## Finding the right biaxial strain in the (0001) plane for the band gap of WMoSe2S2 (P3m1)

At what biaxial strain in the (0001) plane does the band gap of WMoSe2S2 (P3m1) reach 0.793 eV, within 0.007 eV? Calculations with optB86b-vdW in VASP answer the question. These calculations start from structures relaxed with PBE+D3(BJ). The calculations could be run only at -4.5, -3, -1.5 and 0 %.

A first run at −4.5 % returns 0.857 eV. The first run sat at one end of the range of settings, and its result came out too high. That leaves settings on one side only. The next run, at −1.5 %, gives 0.750 eV. Following a straight line through the last two points leads to about −2.7 %. The nearest setting on offer is −3 %, and it yields 0.795 eV. This meets the target closely enough, and the search ends.